# Search over biaxial strain in the (0001) plane for a set density in In3AsP2 (P3m1)

This brief seeks the biaxial strain in the (0001) plane that brings the density of In3AsP2 (P3m1) to 4.885 g/cm³ within 0.010 g/cm³, using PBE+D3 in VASP. The available settings are limited to -2, -1, 0, +1 and +2 %.

The first run, at 0 %, gives 4.957 g/cm³. So far the value is too high. It is known that stretching a crystal usually lowers its density. Accordingly, +2 % is tried next and gives 4.811 g/cm³. Drawing a straight line through the last two results gives about +1.0 %, so the next run is at +1 %, the nearest setting. It gives 4.884 g/cm³. The result is close enough to the target, and no further runs are needed.

The table below gives every run, in chronological order.

```
strain (%)  density (g/cm³)
0                     4.957
2                     4.811
1                     4.884
```